**Matching a required band gap within a set of films that contain aluminium**

We are looking for a band gap of 0.5 eV, within 0.1 eV, among 9 films that contain aluminium. The band gap is calculated for one crystal at a time, with PBEsol in VASP.

Here is the mean nearest-neighbour distance of each candidate, taken from earlier calculations.

```
candidate         crystal structure    film  mean nearest-neighbour distance (Å)
AlGaCu2O4(11-20)              P-3m1   7.3 Å                               1.8419
Al2GaInSb4(010)                  Cm  11.0 Å                               2.6695
Al3Ga2As3P2(010)                 Cm   7.9 Å                               2.3699
AlCo2Rh(110)                   Pmmm   8.4 Å                               2.4890
AlFe(110)                 CsCl type  10.1 Å                               2.4461
Al2GaN3(100)                 Cmc2_1  14.1 Å                               1.8688
AlGaSbAs(11-20)                 R3m   4.2 Å                               2.4606
Al3Ga2AsP4(010)                  Cm   7.8 Å                               2.3445
AlCuTe2(110)                  I-42d   8.5 Å                               2.5366
```

This trend holds for films that contain aluminium in earlier results: a larger mean nearest-neighbour distance mostly comes with a smaller band gap. It helps us decide which candidate to try. We start with Al3Ga2As3P2(010), which gives 1.1 eV. Too high a result points to a larger mean nearest-neighbour distance, and AlCuTe2(110), at 2.5366 Å, is calculated next, yielding 0.8 eV. That's above the target. Next is Al2GaInSb4(010), whose mean nearest-neighbour distance is larger at 2.6695 Å, and it gives 0.5 eV. The result is close enough, so the search can stop here with this crystal.